# A step-by-step search among crystals of space group Imm2 that contain oxygen for a target density of states near the Fermi level

Here is our question. Which of 10 crystals of space group Imm2 that contain oxygen has a density of states near the Fermi level of 0.46 states/eV per atom, within 0.01 states/eV per atom? We calculate the density of states near the Fermi level for one candidate at a time, using r2SCAN in VASP 6.6.1. The structures used here were not relaxed with the same method. They were relaxed beforehand with PBEsol. Each candidate has a known mean atomic mass. The following table lists them.

| candidate | mean atomic mass (u) |
|---|---|
| TiNbO4 | 34.1 |
| ZrRuSnPbO6 | 61.4 |
| BaSrRu2O6 | 52.3 |
| Hf3SiO4 | 78.4 |
| SrCaRu2O6 | 42.6 |
| Ti3SiO4 | 29.5 |
| SrCuPbO3 | 67.7 |
| Ti3GeO4 | 35.0 |
| Zr3SiO4 | 45.7 |
| Ti3SnO4 | 40.8 |

For crystals of space group Imm2 that contain oxygen, a higher mean atomic mass mostly goes with a lower density of states near the Fermi level. Earlier results show this. It helps us pick the next candidate. First we calculate ZrRuSnPbO6. The result is 0.23 states/eV per atom. This falls short of the target. Next we look for a lower mean atomic mass. We take TiNbO4, whose mean atomic mass is 34.1 u. It yields 0.57 states/eV per atom. A linear estimate from the last two results places the target near a mean atomic mass of 42.9 u. The closest remaining candidate is SrCaRu2O6, at 42.6 u, giving 0.28 states/eV per atom. A straight line through the last two results puts the target at a mean atomic mass of about 37.3 u. Of the remaining candidates, Ti3GeO4 comes nearest (35.0 u), and it gives 0.46 states/eV per atom. That is a match. The crystal meets the target of 0.46 states/eV per atom, and the search ends after four runs.